For BaCl2 (fluorite), the question is what strain along [001] under uniaxial stress gives a volume per atom of 33.179 Å³, within 0.020 Å³. Runs at different settings were calculated in UPET with PET-MAD-S 1.6. Calculations can only be carried out at the following settings: -1.5, -0.75, 0, +0.75 and +1.5 %.

At 0 %, the first calculation gives 32.943 Å³. At this stage the value is too low. Since stretching a crystal usually gives it more volume, the search moved to +0.75 %, and the calculation there gave 33.058 Å³.

The last two results suggest, using a straight line, that the target lies at about +1.54 %. The run at +1.5 %, the nearest available setting, gives 33.169 Å³. With this value inside the tolerance, the search is finished.